At which strain along [0001] under uniaxial stress does the uniaxial stress of ScTiC2 (R-3m) come to 3.37 GPa, within 0.70 GPa? This is determined with SevenNet-l3i5 in SevenNet 0.13.0. Calculations are available for -2, -1, +1 and +2 % only.

A first run at +2 % gives 6.65 GPa.

So far the value is too high. -1 % is tried next, since more stretching needs more tensile stress. It gives -3.32 GPa.

The target is estimated at about +1.0 % by a straight line through the last two points. A run at +1 %, the nearest available setting, gives 3.33 GPa.

The target of 3.37 GPa is met within the tolerance, and the search is stopped.